Finding the biaxial strain in the (010) plane at which Al2In2SeS3 (Pm) reaches a chosen density

For Al2In2SeS3 (Pm), the question is what biaxial strain in the (010) plane gives a density of 4.199 g/cm³, within 0.010 g/cm³. Runs at different settings were calculated in VASP with PBEsol. Only a fixed set of settings is available for the runs, namely -1.5, -0.75, 0, +0.75 and +1.5 %.

The search starts at 0 %, where the result is 4.296 g/cm³.

At this stage the value is too high. Since stretching a crystal usually lowers its density, the search moved to +0.75 %, and the calculation there gave 4.244 g/cm³.

A straight line through the last two runs reaches the target at about +1.40 %. The nearest setting available is +1.5 %, which gives 4.193 g/cm³.

This is within the tolerance of the target, so the search ends here.